The target is a mean nearest-neighbour distance of 2.519 Å, with a tolerance of 0.040 Å, among 10 crystals that contain magnesium. Each candidate is calculated separately with PET-OMat-S in UPET 0.3.1. The following list gives the mean atomic mass of each candidate, known in advance.

<table>
<tr><th>candidate</th><th>mean atomic mass (u)</th></tr>
<tr><td>BaMg2Sb2 (Cmc2_1)</td><td>86</td></tr>
<tr><td>Mg2HgSeS2 (P3m1)</td><td>65</td></tr>
<tr><td>SrMgO2 (Pnma)</td><td>36</td></tr>
<tr><td>MgPb2SeS2 (P-3m1)</td><td>97</td></tr>
<tr><td>SrMg (P4/mmm)</td><td>56</td></tr>
<tr><td>MgZrHg6 (P-6m2)</td><td>165</td></tr>
<tr><td>CaMgCo4S8 (F-43m)</td><td>40</td></tr>
<tr><td>SrMgH4 (P4/mmm)</td><td>19</td></tr>
<tr><td>CaMg14Nb (P-6m2)</td><td>30</td></tr>
<tr><td>MgH2 (Pbcn)</td><td>9</td></tr>
</table>

The choice follows a trend seen in earlier results for crystals that contain magnesium: those with a higher mean atomic mass mostly have a larger mean nearest-neighbour distance as well.

I started with SrMgO2 and got a mean nearest-neighbour distance of 2.181 Å. To bring the value up, the next candidate has a higher mean atomic mass: Mg2HgSeS2 (65 u). The result is 2.518 Å. That result is within the tolerance of the target, so this is the crystal the search was after.